Search over pressure for a set mean nearest-neighbour distance of Ga2SeS (R3m)

The question is which pressure brings the mean nearest-neighbour distance of Ga2SeS (R3m) to 2.3590 Å, within 0.0030 Å. Calculations with PET-OMat-S+D3(BJ) in UPET 0.3.1 answer it. The available settings are 0, 1.5, 3, 4.5 and 6 GPa. No others can be run.

At 0 GPa, the first result is 2.4121 Å. The value so far is too high. It is known that pressure usually brings the atoms closer together. This points to 1.5 GPa. The run there gave 2.3973 Å. Fitting a straight line to the last two points puts the target at about 5.4 GPa. The run at 6 GPa, the nearest option, gives 2.3607 Å. The value falls inside the tolerance. The search took three runs in all.